To find the strain along [010] under uniaxial stress giving ZrHfTi2NbN5 (Imm2) a density of 8.05 g/cm³ (tolerance 0.01 g/cm³), a series of r2SCAN calculations was run in VASP 6.6.1. Only the settings -1, 0, +1 and +2 % can be run.

Run 1 at 0 % gives 8.16 g/cm³.

The current result is too high. Since stretching a crystal usually lowers its density, the next run uses +1 %, on the side this indicates. It gives 8.11 g/cm³.

A straight line through the last two points meets the target at about +2.2 %, so the next run is at +2 %, the nearest available setting. It gives 8.05 g/cm³.

The deviation from the target is within the tolerance, which ends the search.

The following table lists all runs in chronological order.

```
strain (%)  density (g/cm³)
0                      8.16
1                      8.11
2                      8.05
```